Finding a target Young's modulus among crystals that contain germanium

Here we have 13 crystals that contain germanium. We want one whose Young's modulus is 41.19 GPa, give or take 10.00 GPa. The runs use GFN1-xTB in tblite, one candidate at a time. Earlier calculations give the mean nearest-neighbour distance of each candidate. The table below lists them.

```
candidate   structure  mean nearest-neighbour distance (Å)
SiGe3C4         Pm-3m                                2.168
ZrSi3Ge3C        P3m1                                2.272
Si4Ge5Sn         Imm2                                2.463
Ge9Pb            Imm2                                2.517
Si4GeSnN8         R3m                                1.882
Si6GeSn5           Cm                                2.461
GeSn            P-3m1                                2.606
Si4GeSn          C222                                2.451
Si8GeSn2Pb         Cm                                2.457
Si3Ge4Sn2C        R3m                                2.395
GeSnC12           R3m                                1.607
TaSi4Ge5        I-4m2                                2.440
SiGe7            P3m1                                2.493
```

Earlier results for crystals that contain germanium show a pattern. Those with a larger mean nearest-neighbour distance mostly have a lower Young's modulus. We use this to choose the next candidate. Our first choice is SiGe3C4. The calculated Young's modulus is 317.59 GPa. This lies above the target. So we move to a larger mean nearest-neighbour distance. Ge9Pb has 2.517 Å and gives 74.94 GPa. The straight line through the last two results reaches the target at a mean nearest-neighbour distance of about 2.566 Å, and GeSn (2.606 Å) is closest among those left. It gives 35.83 GPa. This crystal meets the target of 41.19 GPa. The search ends after three runs.